Searching crystals that contain rubidium for a target maximum zone-centre phonon frequency without LO shift

One candidate at a time, calculations with MACE-MPA-0+D3(BJ) in MACE determine the maximum zone-centre phonon frequency without LO shift until one of 11 crystals that contain rubidium gives 1130 cm⁻¹ within 40 cm⁻¹. For every candidate, the mean atomic mass is already known and appears in the table.

```
candidate,structure,mean atomic mass (u)
RbLiTaNbO6,R3m,46
RbPbI3,cubic perovskite,135
Rb2Ag2SiGeO6,C2,49
RbK5Br6,C2/m,63
RbNaCl2O8,R3m,26
Rb3AuO2,R-3c,81
RbLiTa2O6,Fm-3m,55
RbTiCuN2,P-4m2,45
RbCuH2O2,C2,31
Rb2TaNbO6,Pm,54
CsRbPb2I6,P4/mmm,139
```

For crystals that contain rubidium, earlier results link a higher mean atomic mass to a lower maximum zone-centre phonon frequency without LO shift in most cases. The choice of the next candidate follows this trend. The first candidate is CsRbPb2I6. Its maximum zone-centre phonon frequency without LO shift is 130 cm⁻¹. The result falls short of the target. The search moves to a lower mean atomic mass and takes Rb3AuO2 (81 u), which gives 487 cm⁻¹. Too low. A candidate with a lower mean atomic mass follows, namely RbLiTa2O6 at 55 u, and yields 923 cm⁻¹. A straight line through the last two results reaches the target at a mean atomic mass near 43 u. Nearest among those left is RbTiCuN2 (45 u), with a result of 495 cm⁻¹. Contrary to the rule of thumb, the value for RbTiCuN2 lies further from the target, so other factors besides the mean atomic mass play a part. Since the value lies below the target, the search picks RbNaCl2O8, whose mean atomic mass of 26 u is lower. It gives 1119 cm⁻¹. The crystal therefore fits the target, which ends the search.